The task is to find the share of Os replaced by Fe at which the refractive index at 193 nm of In3Os (P4_2/mnm) reaches 0.90, within 0.02. This is determined by calculations with PBEsol in GPAW. Permitted settings for the runs: 0, 25, 50 and 100 %.

At 100 %, the calculated value is 0.55.
Because the first run was made at an end setting and gave a value below the target, the search can continue on one side only. The next run uses 50 % and gives 0.73.
A straight line through the last two runs reaches the target at about 3 %. The nearest available setting is 0 %, which gives 0.91.
The result is within the tolerance, so no further runs are needed. Total: three runs.